For 12 crystals of space group Cmmm, the question is which one has a Young's modulus of 143 GPa, give or take 5 GPa. The Young's modulus of each candidate is calculated in turn with SevenNet-0 in SevenNet 0.13.0.

Listed below is the mean nearest-neighbour distance of the candidates, as found in earlier calculations.

```
candidate    mean nearest-neighbour distance (Å)
V5Ir                                      2.5565
MgNb2O6                                   1.9782
RbTa2O5                                   2.1247
Zr4Cu4HgGe                                2.6277
Zn2PbO4                                   2.0063
Mn2Ni9Pt                                  2.4750
MoSiO4                                    1.8354
TiCrO4                                    1.9536
ZnCd2Co6Si3                               2.4217
NbSO                                      2.1957
Al6CoNiRu4                                2.5420
Ni3IrSi8                                  2.3529
```

The choice of candidates follows a pattern seen in earlier results for crystals of space group Cmmm: a larger mean nearest-neighbour distance mostly comes with a lower Young's modulus. The first candidate is MgNb2O6, and its Young's modulus comes out as 185 GPa. With the result too high, NbSO follows, having a larger mean nearest-neighbour distance of 2.1957 Å. It gives 139 GPa. This is the crystal that was looked for, so the search ends here.